Calculations with PET-OMAD-S in UPET are used to find which of 9 crystals of space group P-62m that contain nitrogen reaches a shear modulus of 162.71 GPa, within 2.00 GPa. We go through the candidates one by one. The volume per atom of each candidate has been calculated before. These results are collected below.

```json
[
  {"candidate": "ZrTa2N3", "volume per atom (Å³)": 11.6},
  {"candidate": "ZrHf2Ta3N6", "volume per atom (Å³)": 10.9},
  {"candidate": "Zr2HfTa3N6", "volume per atom (Å³)": 11.0},
  {"candidate": "TaNb3V2N6", "volume per atom (Å³)": 10.0},
  {"candidate": "TaNb5N6", "volume per atom (Å³)": 10.4},
  {"candidate": "NbVN2", "volume per atom (Å³)": 9.6},
  {"candidate": "TaV5N6", "volume per atom (Å³)": 8.7},
  {"candidate": "Ta2WN3", "volume per atom (Å³)": 11.1},
  {"candidate": "NbAlWN3", "volume per atom (Å³)": 10.6}
]
```

Among crystals of space group P-62m that contain nitrogen, a larger volume per atom has mostly gone with a lower shear modulus in earlier results. This helps us decide which candidate to try. We start the search with Ta2WN3 and obtain 172.47 GPa. We are above the target, so the next crystal should have a larger volume per atom. ZrTa2N3 fits, with 11.6 Å³, and gives 162.58 GPa. We are now within the tolerance, so this is the crystal the search was meant to find.